**Effective hole mass across crystals of four elements: a targeted search**

The question is which of 9 crystals of four elements reaches an effective hole mass of 0.380 mₑ to within 0.040 mₑ. Candidates are calculated one after another with r2SCAN+D4 in the unnamed plane-wave code.

The minimum direct gap of each candidate is known from earlier calculations and is listed below.

\begin{tabular}{lrr}
\hline
candidate & structure & minimum direct gap (eV) \\
\hline
GaIn2As2P & Cm & 0.6 \\
SeC2S2N2 & Pnma & 2.6 \\
AlGa4InN6 & R3 & 2.2 \\
Ba2Sr2P2O & I4/mmm & 0.9 \\
AlAgSiS4 & I-4 & 3.5 \\
Bi2TeSeS & R3m & 1.3 \\
InAg2BS4 & I-4 & 1.8 \\
Na2TlAgO2 & I4mm & 1.5 \\
SiBPN4 & R3 & 5.2 \\
\hline
\end{tabular}

Earlier work on crystals of four elements shows that a larger minimum direct gap is mostly found together with a larger effective hole mass, and this is used to direct the search.

The search starts with InAg2BS4, which gives 0.770 mₑ. Since the value lies above the target, Ba2Sr2P2O is chosen for its smaller minimum direct gap of 0.9 eV. Its result is 0.353 mₑ. This is the crystal that was sought, and the search ends.